This search seeks the pressure for which the density of LaTiO3 (cubic perovskite) equals 6.76 g/cm³ within 0.02 g/cm³. All runs are PBEsol calculations in the unnamed code. Only the settings -1, 0, 0.3, 0.7, 1.5, 3, 5, 7.5 and 10 GPa are available for calculation.

The first run, at 0 GPa, gives 6.54 g/cm³. The last result was too low. The relevant physical fact is that pressure raises the density. Accordingly, 3 GPa was chosen next. This run gave 6.64 g/cm³. The last two runs, joined by a straight line, point to about 6.60 GPa. The closest available setting, 7.5 GPa, gives 6.77 g/cm³. This result matches the target of 6.76 g/cm³ within the tolerance. The search ends here, after three runs.

The following table gives every run described above, in the order of execution.

| pressure (GPa) | density (g/cm³) |
|---|---|
| 0 | 6.54 |
| 3 | 6.64 |
| 7.5 | 6.77 |